## A worked search: band gap across crystals of space group P6_3

Our question: which of 9 crystals of space group P6_3 has a band gap of 6.1 eV, within 0.1 eV? We calculate the band gap for one candidate at a time, with HSE06 in VASP 6.6.1. Keep in mind where the structures come from. They were relaxed earlier with PBEsol. To guide the choice, we use the mean atomic mass. It is known for all candidates, as listed below.

```json
[
  {"candidate": "SbI3", "mean atomic mass (u)": 125.62},
  {"candidate": "TiGeO4", "mean atomic mass (u)": 30.75},
  {"candidate": "SbBr3", "mean atomic mass (u)": 90.37},
  {"candidate": "HfTiO4", "mean atomic mass (u)": 48.39},
  {"candidate": "SiGeO4", "mean atomic mass (u)": 27.45},
  {"candidate": "SbCl3", "mean atomic mass (u)": 57.03},
  {"candidate": "Y3AlCdS7", "mean atomic mass (u)": 52.54},
  {"candidate": "LiIO3", "mean atomic mass (u)": 36.37},
  {"candidate": "GeSnO4", "mean atomic mass (u)": 42.56}
]
```

We can use a trend seen in crystals of space group P6_3. Those with a higher mean atomic mass mostly have a smaller band gap.

The first candidate is SbI3. Its band gap comes out at 1.4 eV.

With the result below the target, the search moved to LiIO3, whose mean atomic mass is lower at 36.37 u, and obtained 4.7 eV.

To bring the value up, the next candidate has a lower mean atomic mass: SiGeO4 (27.45 u). The result is 6.3 eV.

A linear estimate gives a mean atomic mass of about 28.57 u. We choose TiGeO4, whose mean atomic mass of 30.75 u is the closest remaining. The calculation gives 6.1 eV.

This crystal is the one we were looking for.